The target was a minimum direct gap of 2.365 eV, within 0.010 eV, for BaSrTi2O6 (Amm2), to be reached by choosing the strain along [001] under uniaxial stress. The calculations were done with PBE in Quantum ESPRESSO 7.5. Only -1.5, -0.75, 0, +0.75 and +1.5 % were available as settings for the runs.

A first run was made at 0 %, giving 2.249 eV. The value fell short of the target, and one run alone gave no direction. A run at -1.5 % followed and gave 2.127 eV. A straight line through the last two runs reached the target at about +1.43 %. The nearest available setting was +1.5 %, which gave 2.372 eV. That value was close enough to 2.365 eV, and the search stopped there, having taken three runs.

The following table records every run described above, in order of execution.

| strain (%) | minimum direct gap (eV) |
|---|---|
| 0 | 2.249 |
| -1.5 | 2.127 |
| 1.5 | 2.372 |